Task: find which of 11 crystals of three elements has a maximum zone-centre phonon frequency without LO shift of 610.75 cm⁻¹, within 20.00 cm⁻¹. The maximum zone-centre phonon frequency without LO shift is calculated for one candidate at a time, with PBE in CP2K 2026.2. Earlier calculations give the mean nearest-neighbour distance of each candidate:

| candidate | mean nearest-neighbour distance (Å) |
|---|---|
| YGaN2 (R3m) | 2.059 |
| CeSO (half-Heusler) | 2.660 |
| LiGaAg2 (Heusler) | 2.763 |
| TiMoSi2 (Pmmm) | 2.569 |
| ZrZn2Al (P4/mmm) | 2.862 |
| TaMoC2 (P4/mmm) | 2.205 |
| TaGaC2 (P6_3mc) | 2.030 |
| HfSnO4 (P-4m2) | 2.051 |
| GeSiC2 (P3m1) | 1.921 |
| AgGaS2 (I-42d) | 2.385 |
| Zn2TeS (P-4m2) | 2.480 |

For crystals of three elements, earlier results show a trend: those with a larger mean nearest-neighbour distance mostly have a lower maximum zone-centre phonon frequency without LO shift. The search uses this. Run 1 is LiGaAg2. The maximum zone-centre phonon frequency without LO shift comes out at 344.63 cm⁻¹. Below target. Next candidate: AgGaS2, whose mean nearest-neighbour distance is smaller at 2.385 Å. Result: 337.12 cm⁻¹. The result for AgGaS2 moved away from the target, against the rule of thumb. The mean nearest-neighbour distance does not decide alone. The search continues. Since the result is below the target, we pick GeSiC2, with a smaller mean nearest-neighbour distance of 1.921 Å. Result: 780.39 cm⁻¹. A straight line through the last two results puts the target at a mean nearest-neighbour distance of about 2.099 Å. Of those left, YGaN2 comes nearest (2.059 Å). It gives 621.00 cm⁻¹. The target was 610.75 cm⁻¹. This crystal meets it, so the search stops.